### Density of TaVO5 (I4mm) as a function of pressure

The question is at which pressure the density of TaVO5 (I4mm) reaches 4.467 g/cm³, within 0.020 g/cm³. We answer it with PBE calculations in ABINIT. Keep in mind that the calculations are available at 0, 4, 8 and 12 GPa and at no other settings.

At 0 GPa, the result is 4.295 g/cm³. At this point the result is too low. It is known that pressure raises the density. Following that, the next run uses 8 GPa, and the value there is 4.540 g/cm³. Drawing a straight line through the last two results, the target falls at about 5.6 GPa. The nearest setting we can use is 4 GPa. It gives 4.419 g/cm³. This search finds no acceptable setting. The results for the adjacent settings 4 GPa and 8 GPa lie on either side of 4.467 g/cm³, and both fall outside the tolerance. 4 GPa is closer, with 4.419 g/cm³. By linear interpolation, the target corresponds to roughly 5.6 GPa.